# Picking out one of the crystals of two elements with a given density

The task is to find, among 9 crystals of two elements, a crystal with a density of 4.81 g/cm³, to within 0.20 g/cm³, calculating one candidate at a time with SevenNet-l3i5 in SevenNet.

To guide the choice, this is the mean atomic mass of every candidate, already known:

```
candidate  structure  mean atomic mass (u)
MoC           P6_3mc                  54.0
AlAg           P-3m1                  67.4
LaAl3       P6_3/mmc                  55.0
Ag3Sb           Pmm2                 111.3
Nb2O5             Cm                  38.0
LaZn2           Imma                  89.9
PtRh            R-3m                 149.0
SiGe7           Pmm2                  67.1
CrNi3          P-6m2                  57.0
```

What guides the choice is a trend in earlier results for crystals of two elements: where the mean atomic mass is higher, the density is mostly higher too. Our first pick is MoC. It comes out at 7.35 g/cm³. We're above the target, so we pick Nb2O5, whose mean atomic mass of 38.0 u is lower. That gives 4.67 g/cm³. So the search stops here, since this crystal is the one we were after, found after two runs.